### Identifying a crystal with a specified maximum zone-centre phonon frequency without LO shift among crystals of four elements

Among 11 crystals of four elements, one with a maximum zone-centre phonon frequency without LO shift of 615.48 cm⁻¹ within 9.00 cm⁻¹ is sought. Each candidate is calculated separately using SevenNet-l3i5 in SevenNet 0.13.0.

The table below lists the volume per atom of each candidate, taken from earlier calculations.

\begin{tabular}{lrr}
\hline
candidate & structure & volume per atom (Å³) \\
\hline
TiSnPb2O6 & Fm-3m & 13.3 \\
SrCaNb2O6 & P4/mmm & 13.5 \\
La2CdSiO6 & R-3 & 12.8 \\
BaSrRh2O6 & P4/mmm & 13.2 \\
TaNbW5Mo & R3m & 16.5 \\
Na2TaNbO6 & Pmm2 & 12.9 \\
Al4CdCuO8 & F-43m & 10.3 \\
La2TiPbO6 & R-3 & 15.5 \\
La2CuSnO6 & R-3 & 13.3 \\
InAuSnO4 & Pmc2\_1 & 13.9 \\
ZnCr4SiC2 & P-6m2 & 10.9 \\
\hline
\end{tabular}

Earlier results for crystals of four elements show that those with a larger volume per atom mostly have a lower maximum zone-centre phonon frequency without LO shift. This was used to guide the choice. The first candidate is TiSnPb2O6, with a maximum zone-centre phonon frequency without LO shift of 761.08 cm⁻¹. The result is too high, so a crystal with a larger volume per atom is chosen next: La2TiPbO6, with 15.5 Å³. It gives 616.00 cm⁻¹. Since the result agrees with 615.48 cm⁻¹, this crystal is the one that was looked for.